I looked for the share of N replaced by C that brings the lattice parameter a of Ta4Nb2N3 (Cm) to 5.3916 Å, within 0.0030 Å, using MACE-MPA-0 in MACE 0.3.16. The calculations can only be done at 0, 33.3, 66.7 and 100 %. Any answer has to come from that set.

The first run, at 0 %, gives 5.3618 Å. Since the first run used an extreme setting and its value was too low, the search can only move one way from there. The next run, with 66.7 %, gave 5.4066 Å. From the last two runs, a linear estimate gives about 44 %. The next run is at 33.3 %, the closest setting available, and it gives 5.3931 Å. That sits within the tolerance of the target, so no further runs are needed. Total: three runs.

Here is the complete set of runs in the order they were made:

| share replaced (%) | a (Å) |
|---|---|
| 0 | 5.3618 |
| 66.7 | 5.4066 |
| 33.3 | 5.3931 |